This search looks for the thickness of a film with (010) faces that gives Ga3AlAs4 (Cm) an ionisation energy of 5.49 eV. The tolerance is 0.02 eV. Each run uses PBE in SIESTA. The geometries were not relaxed in these runs. They had been relaxed with LDA before. The search is limited to 4, 5.9, 7.9 and 9.9 Å. Runs cannot be made at any other setting.

First run: at 9.9 Å, the value is 5.12 eV.

The first run used the setting at one end of the range. Its value was too low. Only settings on one side remain. The next run uses 5.9 Å. It gives 5.28 eV.

The last step closed part of the gap. Going further, to 4 Å, gives 5.48 eV.

The target is met. The search ends here, after three runs.